Tuning the minimum direct gap of KClO4 (F-43m) by pressure

We seek the pressure at which KClO4 (F-43m) has a minimum direct gap of 5.378 eV, to within 0.020 eV. The minimum direct gap is calculated with PBE using GPAW. Consider only 0, 1.5, 3 and 4.5 GPa, since runs at any other setting are not possible here.

We begin at 0 GPa and obtain 5.130 eV. The first value is too low, and it was obtained at an end of the range. Only one direction is left. Setting 3 GPa gives 5.392 eV.

The value is accepted. In total, two runs were made. The exact value 5.378 eV corresponds, by interpolation between runs, to about 2.84 GPa.